This example shows how to search 12 crystals of space group P4/mmm for a minimum direct gap of 3.510 eV, to within 0.100 eV, by calculating the minimum direct gap of one candidate at a time with r2SCAN in VASP. The table below lists the formation energy of each candidate, taken from earlier calculations.

```
candidate   formation energy (eV/atom)
HfSnSO2                          −2.11
Ba2SrHf3O9                       −3.74
CsPbI2Br                         −1.40
NaSn2BiO6                        −1.62
BaSc2HfO6                        −3.16
Rb2SnPbF6                        −2.61
SrMgS2                           −1.86
KZn4As3                          −0.39
La2MgGeO6                        −3.08
CsZn4As3                         −0.41
Sr3Zr2SnO9                       −3.23
RbZn4As3                         −0.40
```

Among crystals of space group P4/mmm, a higher formation energy has mostly gone with a smaller minimum direct gap in earlier results, and this helps us decide what to try next. The search starts with CsZn4As3, for which we obtain 0.199 eV. Since the value is too low, we look for a lower formation energy. La2MgGeO6 has −3.08 eV/atom, and its result is 3.550 eV. That is close enough to the target of 3.510 eV, so the search ends with this crystal.